**A target ionisation energy among films that contain magnesium**

Here are 10 films that contain magnesium. We want one whose ionisation energy comes to 5.730 eV, within 0.100 eV. Candidates are calculated one after another with PBE in GPAW.

The band gap of every candidate is known from previous calculations. Here they are.

```
candidate,crystal structure,film,band gap (eV)
CaMgH4(100),P2_1/m,5.8 Å,2.8
MgCu2O3(100),Pmmn,8.1 Å,0.2
Mg2Zn3O5(100),C2/m,6.8 Å,1.3
SrMgTeSe(11-20),R3m,4.3 Å,2.1
MgV2O6(010),C2/m,3.5 Å,2.4
Mg3Br4F2(100),I4/mmm,15.7 Å,3.5
CaMg2BiAs(11-20),–,"10 Å, As at the surface",0.7
MgZn2O3(010),Cmc2_1,17.0 Å,1.6
Mg2ZnCdO4(11-20),P3m1,8.4 Å,1.6
Mg2ZnO3(010),Immm,8.5 Å,2.4
```

The choice of candidates draws on a trend seen in films that contain magnesium. There, a larger band gap mostly goes with a higher ionisation energy.

Starting with Mg2ZnO3(010), we get 5.054 eV.

This is below the target. A candidate with a larger band gap should help, and CaMgH4(100) has one, at 2.8 eV. Its result is 5.701 eV.

This crystal matches 5.730 eV closely enough. The search is over.